## Memo: pressure needed to reach a target product of resistivity and mean free path for V (bcc)

Question: at which pressure does the product of resistivity and mean free path of V (bcc) reach 3.15 ×10⁻¹⁶ Ω m², within 0.01 ×10⁻¹⁶ Ω m²? Calculations with PBEsol in the unnamed plane-wave code are used to answer it. Runs are available only at 0, 4, 8, 12 and 16 GPa.

A first calculation at 0 GPa returns 3.37 ×10⁻¹⁶ Ω m². Too high at the extreme setting means every candidate left lies on one side of it. The next run uses 8 GPa and returns 3.24 ×10⁻¹⁶ Ω m². Drawing a straight line through the last two results puts the target near 13.5 GPa. At 12 GPa, the nearest setting available, the result is 3.19 ×10⁻¹⁶ Ω m². On a linear estimate the target lies at about 15.2 GPa. Running at the nearest available setting, 16 GPa, yields 3.15 ×10⁻¹⁶ Ω m². The result meets the target (3.15 ×10⁻¹⁶ Ω m²) within tolerance. Search complete.